## A search among crystals that contain silicon for a chosen minimum direct gap

I searched 11 crystals that contain silicon for a minimum direct gap of 0.483 eV, allowing 0.100 eV. The calculations were made with revPBE in GPAW 26.7.0, one candidate after another. Earlier calculations provide the mean nearest-neighbour distance for all of the candidates, which I list here.

```
candidate,structure,mean nearest-neighbour distance (Å)
HfSiO4,Cmmm,1.879
Si3Ge,P2/m,2.389
Si3N4,Fd-3m,1.829
Si7Sn,P-43m,2.426
Si3Ge,P-3m1,2.398
TiSiO4,Cmmm,1.855
SiGe2,P3m1,2.452
ZrSiO4,Cmmm,1.881
HfSiC2,P3m1,1.971
SiO2,rutile,1.788
Si3Ge,Imm2,2.395
```

The search was guided by a trend seen in earlier results for crystals that contain silicon, namely that a larger mean nearest-neighbour distance mostly comes with a smaller minimum direct gap. Starting with Si3N4, I obtained a minimum direct gap of 3.339 eV. To bring the value down, the next crystal needed a larger mean nearest-neighbour distance. I took Si7Sn, with 2.426 Å, and the result was 0.280 eV. Joining the last two results by a straight line suggests a mean nearest-neighbour distance of about 2.386 Å. I took Si3Ge (P2/m) (2.389 Å), the nearest of those left, and obtained 0.514 eV. That result identifies the crystal I was looking for, and no further candidates were examined.